### Searching crystals that contain chromium for a chosen net spin moment per atom

Target: a net spin moment per atom of 1.24 μB, within 0.05 μB. The candidates are 9 crystals that contain chromium. We run LDA calculations in CP2K, one crystal after another. Before these calculations, all structures had been relaxed with PBEsol. The table below shows the density of states near the Fermi level for each candidate. These values come from earlier calculations.

```
candidate	structure	DOS within 0.2 eV of the Fermi level (states/eV per atom)
CrGe	zinc blende	0.73
CrSb	NiAs type	0.55
VCrS4	Cmmm	1.14
Cr2SbAs	Pmn2_1	0.52
MnCrAs2	Pnnm	0.63
MnCrBi2	Pnnm	0.60
ZrCrCN	P3m1	0.93
CrNiO3	R3c	1.16
TiCr3S6	R3	0.38
```

In earlier results for crystals that contain chromium, candidates whose density of states near the Fermi level is higher mostly have a net spin moment per atom that is smaller. We rely on this when choosing.

First up is CrNiO3, with a net spin moment per atom of 0.00 μB.

Too low. We move to a lower density of states near the Fermi level and try MnCrAs2 (0.63 states/eV per atom). The result is 1.25 μB.

This crystal matches the target within the tolerance. The search is done.